Among 14 crystals that contain sulfur, a crystal with a band gap of 1.10 eV is sought, within a tolerance of 0.10 eV. Each candidate is calculated in turn, with PBEsol+SOC in GPAW. Prior to these calculations, all structures had been relaxed using PBEsol.

The candidates and their known values of the mean atomic mass are listed below.

```
candidate          mean atomic mass (u)
Cd2SeS (R-3m)                        84
GeS2 (I-42d)                         46
Li3SbTe3S (R3m)                      70
CsKMgS2 (P-4m2)                      52
SnS (wurtzite)                       75
SnS (zinc blende)                    75
SnS (rock salt)                      75
NiPtS2 (Pmmm)                        79
Cd4SeS3 (P3m1)                       78
Ge3SnS4 (Pmmm)                       58
SnS (Pnma)                           75
MgCd3Se2S2 (Cmm2)                    73
Mg2SeS (P3m1)                        40
ZnCd3S4 (P-43m)                      66
```

For crystals that contain sulfur, previous results indicate that the band gap is mostly smaller when the mean atomic mass is higher. This is used to order the candidates. First, Cd2SeS was calculated, giving 0.00 eV. As the value is too low, the search moved to a lower mean atomic mass, choosing ZnCd3S4 (66 u). The calculation gave 1.17 eV. The result matches the target of 1.10 eV, so this is the crystal that was looked for. The search took two runs.